## Finding the strain along [0001] under uniaxial stress that gives NbAl5 (P6_322) a chosen uniaxial stress

The task is to find the strain along [0001] under uniaxial stress at which NbAl5 (P6_322) has a uniaxial stress of -1.014 GPa, within 0.200 GPa, using PBE in the unnamed code. Calculations are available only at -1.6, -0.8, +0.8 and +1.6 %.

At -1.6 %, the first run gives -2.002 GPa. The value so far is too low. Since more stretching needs more tensile stress, the next setting is -0.8 %, which gives -0.949 GPa. This is within the tolerance, so the search ends after two runs.